**Search among crystals that contain vanadium for a crystal with a set maximum zone-centre phonon frequency without LO shift**

It is to be found which of 12 crystals that contain vanadium reaches a maximum zone-centre phonon frequency without LO shift of 370.90 cm⁻¹ to within 10.00 cm⁻¹. For this, PET-OMAD-S calculations in UPET are run on one candidate at a time. Below, the candidates are listed together with their volume per atom, known from earlier calculations.

```
candidate  structure  volume per atom (Å³)
VMo3C2            Pc                11.809
TaNbVC2          R3m                11.710
V6SbN2          P312                13.032
ScTi6V         P-6m2                16.823
TaVSiGe         Pmmm                14.666
Zr2VCN2         P3m1                10.861
Nb4V2C3        P-3m1                12.761
ZrVN2           R-3m                10.074
Zr2NbVSi4       Pmmm                15.831
V3B2C           Amm2                 9.517
V4InC3      P6_3/mmc                10.792
Ba2VGaO6        Pmm2                12.553
```

Earlier results for crystals that contain vanadium show that those with a larger volume per atom mostly have a lower maximum zone-centre phonon frequency without LO shift. This trend is used to guide the choice of candidates.

A first calculation was made for TaNbVC2, giving 680.66 cm⁻¹.

The last result lies above the target, which points to a crystal with a larger volume per atom. TaVSiGe, at 14.666 Å³, produces 371.11 cm⁻¹.

This crystal is therefore taken to be the one sought, and the search is concluded after two runs.